Exercise: at which biaxial strain in its plane does the band gap of WMoTe2S2 (single layer) reach 0.989 eV, within 0.030 eV? Calculations with rev-vdW-DF2 in CP2K 2026.2 answer this. Runs are possible only at 0, +1.2, +2.4 and +4.8 %.

We begin at +4.8 % and obtain 0.616 eV. Since the first run sat at the end of the range and came out too low, the search can move in one direction only. Step: +1.2 %, giving 1.130 eV. A straight line through the last two runs reaches the target at about +2.2 %. The nearest available setting is +2.4 %, which gives 0.975 eV. The result meets the target 0.989 eV within the tolerance, so no further run is needed.